The question here is at which biaxial strain in the (0001) plane the volume per atom of Nb3WMo3 (R3m) reaches 17.36 Å³, within 0.03 Å³. We answer it with PET-OMAD-S calculations in UPET. The available settings for this search are 0, +1, +2 and +3 %, so the answer has to be taken from these alone.

A first calculation at 0 % gives a value of 16.75 Å³. Because stretching a crystal usually gives it more volume, a result that is too low tells us which side of the range to try next. We therefore choose +2 % and obtain 17.15 Å³. From a straight line through the latest two values, the target falls at roughly +3.1 %. Running the nearest setting, +3 %, gives 17.37 Å³. The search is therefore complete after three runs.